### Screening crystals that contain yttrium for a target effective hole mass

Target: an effective hole mass of 1.834 mₑ, within 0.090 mₑ, among 9 crystals that contain yttrium. Candidates are calculated sequentially with MS2 in VASP. Before these calculations, all structures had been relaxed with r2SCAN. Values of band gap from earlier calculations are available for all candidates:

| candidate | structure | band gap (eV) |
|---|---|---|
| Y2Ge2O7 | C2/m | 4.4 |
| La2YAlO6 | R-3 | 4.7 |
| YTaO4 | P2_1/c | 2.9 |
| YScGaN3 | C2/m | 0.9 |
| Y2Hf2O7 | C2/m | 4.6 |
| YVSe4 | I4_1/amd | 0.6 |
| LaYTaNbO8 | P2 | 3.8 |
| YScAlN3 | C2/m | 0.6 |
| YTi2AgO6 | I-42m | 1.7 |

Among crystals that contain yttrium, a larger band gap has mostly gone with a larger effective hole mass in earlier results. The search uses this to decide which candidate to try.

The search starts with YScGaN3. Its effective hole mass comes out at 0.451 mₑ. Since the value is too low, LaYTaNbO8 is tried next because of its larger band gap of 3.8 eV. Its result is 1.893 mₑ. With this result inside the tolerance, the crystal sought has been found.